A crystal with an entropy at 298 K of 37.28 J/(K·mol of atoms), within 0.50 J/(K·mol of atoms), was sought among 11 crystals that contain sulfur. The entropy at 298 K was calculated for one candidate after another with PBEsol in VASP 6.6.1. Listed below is the volume per atom of each candidate, taken from earlier calculations.

```
candidate         volume per atom (Å³)
Ca4TeS3 (Pm-3m)                   24.8
Mg3ZnS4 (P-43m)                   21.7
Bi2SO2 (P-3m1)                    18.2
BeS (wurtzite)                    14.2
CaPbS2 (P4/mmm)                   24.2
Ba5Se4S (Immm)                    34.4
AlInS2 (C2/c)                     23.2
Li8Te3S (Pm-3m)                   20.4
Na2LiY3S6 (C2/m)                  21.3
LuBS3 (R-3c)                      20.4
OsAsS (P2_1/c)                    16.2
```

The candidates were chosen with the help of earlier results for crystals that contain sulfur, in which a larger volume per atom mostly goes together with a higher entropy at 298 K. First, LuBS3 was calculated, with a result of 28.84 J/(K·mol of atoms). Too low, so the search moved to a larger volume per atom, choosing Ca4TeS3 at 24.8 Å³. It gave 32.59 J/(K·mol of atoms). Too low a result was obtained, and the next candidate, Ba5Se4S, was picked for its larger volume per atom of 34.4 Å³. Its result is 44.81 J/(K·mol of atoms). Based on the runs so far and the rule that guided them, a volume per atom between 24.8 Å³ and 34.4 Å³ would be required. None of the remaining candidates lies in that interval, so the search has been ended. Ca4TeS3 came closest, at 32.59 J/(K·mol of atoms).